## Controlling the minimum direct gap of Al3InO6 (Cm) through the biaxial strain in the (001) plane

To determine the biaxial strain in the (001) plane at which Al3InO6 (Cm) attains a minimum direct gap of 3.18 eV, within 0.01 eV, a series of PBEsol calculations was carried out in VASP 6.6.1. Calculations are available only at -1.6, -0.8, 0, +0.8 and +1.6 %, so the search is confined to these settings.

A first run at 0 % produces 3.24 eV.

Since the value exceeds the target and one run gives no indication of direction, the next calculation is placed at +0.8 %, yielding 3.18 eV. The result of 3.18 eV at +0.8 % lies within the tolerance, and the search ends after two runs.